Solving for biaxial strain in the (001) plane: the minimum direct gap of CaF2 (fluorite)

We look for the biaxial strain in the (001) plane that brings the minimum direct gap of CaF2 (fluorite) to 9.319 eV within 0.020 eV, using HSE06@PBE in GPAW. Before these calculations, PBE relaxes the crystal structures. The set of possible settings consists of -1, 0, +1 and +2 % and nothing in between.

The first run, at +2 %, gives 9.147 eV. Since the first run sits at the end of the range and falls short, the next step goes the only way left. We try +1 % and obtain 9.313 eV. This matches the target 9.319 eV within the tolerance, so no further run is needed. The search uses two runs.